**Volume per atom of Zn3HgS4 (Pm) as a function of pressure**

At which pressure does the volume per atom of Zn3HgS4 (Pm) reach 20.43 Å³, within 0.06 Å³? We answer this with Stillinger-Weber calculations in LAMMPS 22 Jul 2025. Only the settings 0, 1.5, 3, 4.5 and 6 GPa are available for runs.

Starting at 6 GPa, the result is 19.84 Å³. The current result is too low, and pressure lowers the volume per atom. The search therefore moves to 4.5 GPa and obtains 20.10 Å³. A straight line through the last two runs reaches the target at about 2.6 GPa. The nearest available setting is 3 GPa, which gives 20.41 Å³. This is within tolerance: 3 GPa gives 20.41 Å³ against a target of 20.43 Å³, after three runs.